We look for the share of Al replaced by Hg that brings the lattice parameter c of Al5CuMo2 (P4/mmm) to 8.53 Å, with a tolerance of 0.02 Å. Each run uses PBEsol in VASP 6.6.1. For this task, you pick your runs from 0, 5, 10 and 20 % and from nothing else.

You start at 5 % and obtain 8.30 Å. That is too low, and one run does not show which way to go, so the second run uses 20 %. It gives 8.53 Å. With this result the search is complete.